The question is which of 8 crystals that contain lead has a minimum direct gap of 1.77 eV, to within 0.07 eV. The minimum direct gap is calculated for one candidate at a time with vdW-DF-cx in VASP. The crystal structures had been relaxed beforehand with PBE. For guidance, the known mean atomic mass of each candidate:

```
candidate                   mean atomic mass (u)
CsPbI3 (cubic perovskite)                  144.2
SrAg4PbO4 (C2)                              79.0
BaZr2PbO6 (Pmm2)                            62.3
CsPbBr3 (cubic perovskite)                 116.0
MgPbO2 (P4/nmm)                             65.9
Zr2TiPb3O9 (Amm2)                           66.4
KPbCO3F (P-6m2)                             46.5
PbTiO3 (P4mm)                               60.6
```

Earlier results for crystals that contain lead show that those with a higher mean atomic mass mostly have a smaller minimum direct gap, which guides the choice here. The calculation for CsPbI3, the first candidate, gives 1.46 eV. As the result is below the target, the next candidate should have a lower mean atomic mass. CsPbBr3, at 116.0 u, comes out at 1.75 eV. That is the one. Two runs in all.